This search covers 13 crystals that contain molybdenum. The aim is a Debye temperature of 353.09 K, with a tolerance of 20.00 K, and the Debye temperature is computed with PET-OMat-S in UPET 0.3.1 for one candidate at a time.

For each candidate, the mean nearest-neighbour distance is known from previous calculations, as listed below.

```
candidate   structure  mean nearest-neighbour distance (Å)
Ta2NbMo3       P4/mmm                                2.798
HfFe2MoSb2        R3m                                2.497
CrMoN2       P6_3/mmc                                2.070
Ta2WMo2          Fmmm                                2.742
Ni5RhMo2         Amm2                                2.541
WMoO6            Cmmm                                1.914
NbMo2CN2         P3m1                                2.184
MgAlMo4          C2/m                                2.680
Ta5MoN6         P-6m2                                2.226
AlIrMo2        P4/mmm                                2.762
TaWMo3             Cm                                2.735
WMo2C3             Cm                                2.198
FeNi2Mo2         C2/m                                2.478
```

A useful guide comes from earlier results for crystals that contain molybdenum: where the mean nearest-neighbour distance is larger, the Debye temperature is mostly lower.

We started with FeNi2Mo2, which gives 408.13 K. The result is above the target, which points to a crystal with a larger mean nearest-neighbour distance. Next is Ni5RhMo2 (2.541 Å), giving 432.90 K. Here the rule of thumb fails. Ni5RhMo2 moves away from the target, so more than the mean nearest-neighbour distance matters. Since the value is too high, we picked MgAlMo4, which has a larger mean nearest-neighbour distance of 2.680 Å. The result is 378.78 K. From a linear estimate through the last two points, the target corresponds to a mean nearest-neighbour distance near 2.746 Å. The closest candidate left is Ta2WMo2, at 2.742 Å, which yields 305.25 K. A linear estimate from the two most recent results gives a mean nearest-neighbour distance of about 2.702 Å. The nearest remaining crystal is TaWMo3, with 2.735 Å, and it gives 366.07 K. The result lies close enough to 353.09 K, which makes this crystal the one we wanted. The search ended after five runs.